The target is an electron affinity of 5.04 eV, with a tolerance of 0.10 eV, among 14 films that contain beryllium. Each candidate is calculated separately with HSE06@PBE in GPAW. The crystal structures were relaxed with PBEsol beforehand, and these calculations use those geometries.

For each candidate, the band gap from earlier calculations is as follows.

| candidate | crystal structure | film | band gap (eV) |
|---|---|---|---|
| Be2CdHgS4(11-20) | P3m1 | 9.3 Å | 2.56 |
| ZnBe2CdTe3Se(010) | Cm | 6.2 Å | 2.34 |
| Mg2BeSi3N6(110) | – | 10 Å, Be at the surface | 4.19 |
| ZnBeTeS(010) | Cm | 3.9 Å | 3.95 |
| BeSnP2(110) | I-42d | 5.7 Å | 0.60 |
| Mg2Be4P3N(010) | Cm | 3.5 Å | 3.17 |
| BeO(11-20) | wurtzite | 10.8 Å | 7.65 |
| BeSe(110) | zinc blende | 5.4 Å | 2.65 |
| MgBeO2(11-20) | P3m1 | 4.5 Å | 4.92 |
| ZnBeO2(110) | I-42d | 9.0 Å | 4.58 |
| Be5Sn5Sb4P6(110) | – | 10 Å, Sb at the surface | 0.86 |
| Be3Te2Se(110) | – | 12 Å, Se at the surface | 2.36 |
| Be3Te2O(110) | – | 12 Å, O at the surface | 1.37 |
| Be5Sn5As4P6(110) | – | 10 Å, As at the surface | 0.87 |

For films that contain beryllium, earlier results link a larger band gap to a smaller electron affinity in most cases. This is used to pick the next candidate.

I started with ZnBe2CdTe3Se(010) and got an electron affinity of 3.63 eV.

The result is below the target, so I moved to a crystal with a smaller band gap, namely BeSnP2(110) at 0.60 eV. It gives 5.09 eV.

This is close enough to 5.04 eV, and the search ends here after two runs.